This search looked among 12 crystals that contain rhodium for one with a density of states near the Fermi level of 0.85 states/eV per atom, within 0.03 states/eV per atom, calculating one candidate after another with LDA in Quantum ESPRESSO. Relaxation of the structures had been done with PBEsol, ahead of the calculations listed here.

The table below lists the known mean atomic mass of each candidate.

```
candidate	structure	mean atomic mass (u)
Co6RhRu	Pmm2	70
PtRhMo6	Pm-3	109
AlFePtRh	Pmmm	95
PtRhRu2	I4/mmm	125
PtRhIr2	I4/mmm	171
AlFePdRh	Pmmm	73
Cu2PtRh	I4/mmm	106
RhPb	CsCl type	155
NbCo2Rh	P4/mmm	78
Al4CuRh	P4/mmm	46
CoRh	R-3m	81
PtRhMo2	Pmm2	122
```

The candidates were ordered using earlier results for crystals that contain rhodium: in those, a higher mean atomic mass mostly meant a higher density of states near the Fermi level.

The search began with PtRhIr2, which gave 1.26 states/eV per atom. The value was above the target. A lower mean atomic mass was needed, and PtRhMo2, at 122 u, gave 0.85 states/eV per atom. Its result matched 0.85 states/eV per atom within the tolerance, which made it the crystal looked for.